Sought: the strain along [001] under uniaxial stress at which HfVMn (Imma) has a mean nearest-neighbour distance of 2.595 Å, within 0.002 Å. Calculations with WC in SIESTA. Only the settings -2, -1, 0, +1 and +2 % are available for runs.

First run at 0 % gives 2.620 Å. As stretching a crystal usually moves its atoms apart, a value that is too high points to −1 %. That run gives 2.607 Å. The last two runs, joined by a straight line, put the target near −1.9 %. At −2 %, the closest setting available: 2.594 Å. The search is complete after three runs, as this result lies within tolerance.